# Screening films with (11-20) faces that contain tellurium by ionisation energy

The task: find, among 11 films with (11-20) faces that contain tellurium, a crystal whose ionisation energy equals 4.64 eV to within 0.03 eV. PBE calculations in the unnamed code handle one candidate at a time.

The table below lists the mean nearest-neighbour distance for each candidate, taken from earlier calculations.

```
candidate           crystal structure    film  mean nearest-neighbour distance (Å)
GeTe(11-20)                       R3m  10.6 Å                                 2.73
MgHgTeSe(11-20)                   R3m  11.2 Å                                 2.67
Zn3Cd2Te2S3(11-20)                R3m   8.4 Å                                 2.46
Cd2Hg2Te3Se(11-20)                R3m   4.6 Å                                 2.73
MgZn2Te3(11-20)                  P3m1   6.7 Å                                 2.65
Hg5Te2S3(11-20)                   R3m   8.8 Å                                 2.56
CdHg2Te2Se(11-20)                P3m1   4.6 Å                                 2.71
AuGe2SbTe5(11-20)                P3m1   8.6 Å                                 2.73
ZnCdTe2(11-20)                   P3m1   6.8 Å                                 2.70
Cd3TeS2(11-20)                  P-3m1   4.0 Å                                 2.52
Pb4TeSeS2(11-20)                  R3m   6.6 Å                                 2.76
```

Among films with (11-20) faces that contain tellurium, a larger mean nearest-neighbour distance mostly goes with a lower ionisation energy, according to earlier results. This guides our choice of candidates.

1. The first candidate is CdHg2Te2Se(11-20), and its ionisation energy comes out as 5.27 eV.
2. Since the value is too high, we choose Pb4TeSeS2(11-20), with a larger mean nearest-neighbour distance of 2.76 Å, and obtain 4.62 eV.

With this the target 4.64 eV is reached, and this crystal is our answer. The search uses two runs.